We want the volume per atom of CaSe (rock salt) at 14.4 Å³, within 0.6 Å³, and need the share of Se replaced by O that gets us there. Method: MACE-MPA-0, program: MACE 0.3.16. The available settings are limited to 0, 25, 50, 75 and 100 %, and the answer must be sought among these.

The first run, at 75 %, gives 17.9 Å³. Too high so far. To see which direction helps, a second run at 25 %: 23.9 Å³. The last step went the wrong way, so next is 100 %, on the other side. It gives 14.1 Å³. This falls within the tolerance of the target, and the search ends after three runs.